We want the biaxial strain in the (001) plane at which the density of ZrHfO4 (P-4m2) reaches 8.237 g/cm³, within 0.010 g/cm³. PBE calculations in GPAW answer this. We can run the calculation only at -1.5, -1, -0.5 and 0 %.

We begin with −1.5 %. This gives 8.304 g/cm³.

Here stretching a crystal usually lowers its density. Our result is too high, so −1 % is the sensible next step. It yields 8.241 g/cm³. This lies within the tolerance of the target, so the search ends.